Setting the pressure to reach a chosen lattice parameter a in ScGe3H3O6 (R3m)

We want to find the pressure at which the lattice parameter a of ScGe3H3O6 (R3m) reaches 11.0423 Å, within 0.0200 Å. We answer this with calculations using PBEsol in VASP. Only the following settings are possible for the runs: 0, 1.5, 3 and 6 GPa.

We begin with a run at 0 GPa. It gives 11.2508 Å. It is known that pressure usually shortens the lattice parameters. The current value is too high, so the next setting was 1.5 GPa. This run gave 11.1427 Å.

A straight line through the last two runs reaches the target at about 2.9 GPa. The nearest setting we can use is 3 GPa. It gives 11.0426 Å. So the target of 11.0423 Å is met within the tolerance. It took three runs.